To find the pressure at which the minimum direct gap of P4S5 (P2_1/m) comes to 3.458 eV (within 0.020 eV), I did a series of GLLB-SC calculations with GPAW. All structures had been relaxed beforehand with r2SCAN+D3(BJ). For the setting itself, the options are limited to 0, 1, 2 and 3 GPa.

The run at 0 GPa came first, with 3.725 eV.

After the first result came back too high at an end of the range, the search could only go one way. 1 GPa was next in line and returned 3.578 eV.

A linear estimate from the last two runs gives about 1.8 GPa. Running at 2 GPa, the nearest setting available, gave 3.463 eV.

That was close enough, so the search ended after three runs.